**A crystal with the chosen density among crystals of space group C2/m**

Among 10 crystals of space group C2/m, which one reaches a density of 10.7 g/cm³, to within 0.2 g/cm³? Candidates are calculated one by one with PBE in VASP 6.6.1. Each candidate's mean atomic mass is already available and appears in the table below.

```
candidate,mean atomic mass (u)
Co3RuSi8,41.9
Ta2NbWO8,63.9
Mg5Cd,39.0
Co2RhRu,80.5
In4TeSeO4,73.0
TiV2WO8,38.5
Sc4Al3N7,25.6
Mg2GeSn2O8,37.4
AlBAs2,46.9
NbReSi4,65.2
```

Among crystals of space group C2/m, the mean atomic mass and the density have mostly risen together in earlier results: where the mean atomic mass is higher, the density is usually higher. The search uses this as a guide.

The first candidate is Sc4Al3N7, and its density comes out as 4.1 g/cm³. Since the value is too low, a higher mean atomic mass is needed. In4TeSeO4 has 73.0 u and gives 6.1 g/cm³. That is too low, so the next candidate should have a higher mean atomic mass: Co2RhRu, with 80.5 u. It gives 10.7 g/cm³. With this, the crystal that meets the target of 10.7 g/cm³ is found, and the search ends.